Objective: find the thickness of a film with (100) faces at which the surface energy of HfSi4C5 (I-4) reaches 3.733 J/m², within 0.030 J/m². Method: r2SCAN calculations in VASP. Only the settings 3.5, 7.1, 10.6 and 14.1 Å can be run.

The search starts at 10.6 Å, which gives 3.792 J/m². The value is too high, and the direction of change is not yet known. A second run at 3.5 Å gives 2.820 J/m². With the target between the results at 3.5 Å and 10.6 Å, the intermediate setting 7.1 Å is run next and gives 3.723 J/m². The target of 3.733 J/m² is met within tolerance, and the search stops here.